Picking a crystal by its band gap from crystals of space group P1

One of 11 crystals of space group P1 is wanted whose band gap is 2.362 eV within 0.100 eV. The band gap comes from PBEsol runs in GPAW, one crystal per run. The calculations use structures relaxed previously with PBE.

The candidates and their known mean atomic mass:

```
candidate   mean atomic mass (u)
ZrSi2SnO8                     33
Al2GaInSb4                    91
LaYTa2O8                      60
Ta3Nb3P2N4                    78
Al5GaWO12                     31
In5BAs4P2                     79
ZrTi3O8                       30
Ga4Sb2AsP                     79
TaNb2VO10                     41
ScAl5WO12                     29
WO3                           58
```

The mean atomic mass serves as a guide here, since earlier results for crystals of space group P1 show that a higher mean atomic mass mostly comes with a smaller band gap.

Starting with TaNb2VO10, the band gap comes out at 1.577 eV. The value falls short of the target, so the next candidate has a lower mean atomic mass. ZrTi3O8, at 30 u, gives 2.304 eV. This crystal is the one sought, and the search ends here.